Scandium vacancies screened for a target defect formation energy

This memo describes a search among 15 scandium vacancies for a crystal whose defect formation energy is 2.8 eV, within 0.5 eV. Each candidate is calculated in turn with r2SCAN in VASP.

Previous calculations provide the outward shift of the neighbours for all candidates, summarised here.

| candidate | crystal structure | defect | mean outward shift of neighbours (Å) |
|---|---|---|---|
| Sc2AlIn3N6 | Pm | Sc vacancy (site 1 of 2), cell of 23 atoms | 0.15 |
| YScInN3 | Imm2 | Sc vacancy, cell of 29 atoms | 0.23 |
| ScAl3 | Cu3Au type | Sc vacancy, cell of 31 atoms | -0.07 |
| YSc2N3 | C2/m | Sc vacancy (site 1 of 2), cell of 23 atoms | 0.15 |
| ScInN2 | R-3m | Sc vacancy, cell of 27 atoms | 0.17 |
| MgScGaO4 | R3m | Sc vacancy, cell of 27 atoms | 0.25 |
| ScTaC2 | Pmmn | Sc vacancy, cell of 31 atoms | 0.06 |
| Sc3InN4 | Pm-3m | Sc vacancy, cell of 31 atoms | 0.14 |
| Sc5Si3 | P6_3/mcm | Sc vacancy (15-fold site), cell of 31 atoms | 0.01 |
| Sc2CdO4 | spinel | Sc vacancy, cell of 27 atoms | 0.25 |
| ScAuSi | P-6m2 | Sc vacancy (site 2 of 2), cell of 23 atoms | -0.05 |
| YSc2AlN4 | C2/m | Sc vacancy, cell of 31 atoms | 0.17 |
| MgSc7 | P-6m2 | Sc vacancy (site 2 of 3), cell of 23 atoms | 0.01 |
| YSc3Al2N6 | P3m1 | Sc vacancy (site 2 of 3), cell of 47 atoms | 0.10 |
| Sc2BC2 | I4/mmm | Sc vacancy, cell of 24 atoms | 0.15 |

Since earlier results for scandium vacancies mostly pair a larger outward shift of the neighbours with a higher defect formation energy, the outward shift of the neighbours of each candidate serves as a guide to its defect formation energy. Starting with the Sc vacancy in YSc3Al2N6, the calculated defect formation energy is 10.0 eV. This is too high, so the next candidate has a smaller outward shift of the neighbours: the Sc vacancy in ScAl3, whose outward shift of the neighbours is -0.07 Å. It gives 2.6 eV. This is the crystal the search was looking for.